### Selecting from crystals that contain zirconium by maximum zone-centre phonon frequency without LO shift

For 11 crystals that contain zirconium, the question is which one has a maximum zone-centre phonon frequency without LO shift of 650.16 cm⁻¹, give or take 20.00 cm⁻¹. The maximum zone-centre phonon frequency without LO shift of each candidate is calculated in turn with MACE-MPA-0 in MACE 0.3.16. Earlier calculations give the mean nearest-neighbour distance for every candidate, as listed here.

```
candidate   structure  mean nearest-neighbour distance (Å)
ZrTiCr2N4        P2/m                                 2.10
ZrHf2Cr2N5        R3m                                 2.17
Sr2ZrPbO6        P4/m                                 2.23
ZrTa             R-3m                                 3.06
ZrSnPb2O6        P4mm                                 2.16
ZrTi3TaN5        I4mm                                 2.10
Zr2HfSnO8        Amm2                                 2.07
Zr4HfTiN6          Pm                                 2.23
Zr2Cd          I4/mmm                                 3.15
Sr2ZrSnO6        I4/m                                 2.19
ZrNbNO3          P2_1                                 2.04
```

Earlier results for crystals that contain zirconium show that those with a larger mean nearest-neighbour distance mostly have a lower maximum zone-centre phonon frequency without LO shift. This guides the choice of candidates.

First in line is Sr2ZrSnO6, with a maximum zone-centre phonon frequency without LO shift of 727.41 cm⁻¹.

That is too high, so a crystal with a larger mean nearest-neighbour distance comes next: Sr2ZrPbO6, with 2.23 Å. It gives 658.68 cm⁻¹.

That makes it the crystal sought, and the search stops after two runs.